Finding the biaxial strain in the (001) plane at which Ni3PtGe4 (Pm) reaches a chosen density

For Ni3PtGe4 (Pm), the question is what biaxial strain in the (001) plane gives a density of 9.37 g/cm³, within 0.01 g/cm³. Runs at different settings were calculated in UPET with PET-OMat-S. Only a fixed set of settings is available for the runs, namely 0, +1.5, +3 and +4.5 %.

The value at 0 %, the first setting tried, is 9.46 g/cm³. The current result is too high. From physics it is known that stretching a crystal usually lowers its density. Following this, the next run used +1.5 % and gave 9.36 g/cm³.

With this value inside the tolerance, the search is finished. Interpolation between the runs gives about +1.35 % as the setting for exactly 9.37 g/cm³.